The target is a density of 5.475 g/cm³ for Cs2Nb2I3Br3 (Amm2), within 0.006 g/cm³. The setting to vary is biaxial strain in the (001) plane. Each run uses LDA in the unnamed code. The settings at which a calculation may be performed are restricted to -1, -0.5, 0, +0.5 and +1 %.

Start at 0 %. The result is 5.504 g/cm³.

So far the result was too high. It is known that stretching a crystal usually lowers its density. That pointed to +0.5 % as the next setting. The run gave 5.476 g/cm³. This result is within the tolerance. In total the search used two runs.